For TiGe2O6 (C222), the pressure giving a band gap of 4.26 eV within 0.01 eV is searched for, using PBE as implemented in GPAW. Prior to these calculations, the structures were relaxed with PBEsol. The settings considered here are restricted to 0, 2.5, 5 and 7.5 GPa.

Starting at 0 GPa, the calculation gives 4.05 eV. The first calculation used the setting at one end of the range and gave a value below the target. The search was accordingly restricted to the remaining side, where 5 GPa yielded 4.23 eV.

Since the target was approached but not reached, the setting is moved further, to 7.5 GPa, resulting in 4.26 eV. The target is thus reached within the tolerance, and the search was completed after three runs.